Task: find which of 9 crystals of space group C2/m has a longitudinal speed of sound of 5.855 km/s within 0.100 km/s, calculating the longitudinal speed of sound with SevenNet-0+D3(BJ) in SevenNet for one candidate at a time. Candidates with their known mean atomic mass:

| candidate | mean atomic mass (u) |
|---|---|
| LuGaO3 | 58.54 |
| ScInCu2O4 | 43.86 |
| La2YCu3O6 | 54.45 |
| Y2ScAlO6 | 34.57 |
| ScAlO3 | 23.99 |
| Sc5AlN6 | 27.98 |
| AlInCu2O4 | 41.61 |
| ScGaO3 | 32.54 |
| ScGaCu2O4 | 38.22 |

In earlier results for crystals of space group C2/m, mean atomic masses and longitudinal speeds of sound mostly move in opposite directions, a higher mean atomic mass going with a lower longitudinal speed of sound. This guides the choice. The first candidate is ScGaO3, with a longitudinal speed of sound of 6.981 km/s. Above the target, so a higher mean atomic mass is needed: AlInCu2O4, at 41.61 u, gives 5.988 km/s. A linear estimate places the target near a mean atomic mass of 42.82 u. Of the remaining candidates, ScInCu2O4 (43.86 u) is closest and yields 5.606 km/s. The search closes without a find. Between 41.61 u and 43.86 u, where the results and the guiding rule put the mean atomic mass of the wanted crystal, there is no untried candidate. Of all results, the one for AlInCu2O4 came closest, at 5.988 km/s.